Problem: at which pressure does the minimum direct gap of Li2TaNbO6 (R-3) reach 3.40 eV, within 0.01 eV? Calculations with r2SCAN in VASP answer this. The crystal structures were relaxed beforehand with another method, PBE. At settings other than 0, 2.5, 5 and 7.5 GPa, no runs are possible.

To begin, 0 GPa is tried, giving 3.37 eV. Result of the first run: too low, at an extreme setting. That leaves the settings on one side only. Next: 5 GPa, which gives 3.44 eV.

Drawing a straight line through the last two results puts the target at about 2.1 GPa, so 2.5 GPa is run next and gives 3.40 eV. This is within the tolerance, so the search ends here.